**Finding the biaxial strain in the (001) plane at which Si2GeSn (P-4m2) reaches a target bulk modulus**

At which biaxial strain in the (001) plane does the bulk modulus of Si2GeSn (P-4m2) reach 66.1 GPa, within 0.8 GPa? Calculations with PBEsol in Quantum ESPRESSO answer this. Calculations can be done at -2, -1, 0, +1 and +2 % and at no other setting.

A first calculation at 0 % yields 69.5 GPa. With the value too high and the direction unknown after one run, the next run is at +2 %. It yields 61.7 GPa. A straight line through the two latest results crosses the target near +0.9 %. The closest available setting is +1 %, and it yields 65.7 GPa. This is within the tolerance, and the search ends.